**Search over pressure for a chosen density in KIn9Co2 (P6/mmm)**

The density of KIn9Co2 (P6/mmm) is to be brought to 7.11 g/cm³, within 0.01 g/cm³, by adjusting the pressure. Each setting is calculated with PET-MAD-S 1.6 using UPET 0.3.1. Calculations are available only at the following settings: 0, 0.5, 1 and 2 GPa.

Starting at 1 GPa, the result is 7.17 g/cm³.

As the result to date is too high, and because pressure raises the density, the search moves to 0.5 GPa. This gives 7.11 g/cm³.

As this falls within the tolerance, the search is complete.